# Finding the biaxial strain in the (0001) plane at which V3Sb2 (R-3m) reaches the wanted volume per atom

Goal: the biaxial strain in the (0001) plane at which the volume per atom of V3Sb2 (R-3m) reaches 18.52 Å³, within 0.05 Å³. Calculations with PBE in VASP 6.6.1 answer this. Runs are possible only at -2, -1, 0, +1 and +2 %.

Run 1 at 0 % gives 18.03 Å³.

It is known that stretching a crystal usually gives it more volume. With the value too low, the next setting is +2 %, and it gives 18.55 Å³. That lies within tolerance of the target of 18.52 Å³. The search ends after two runs.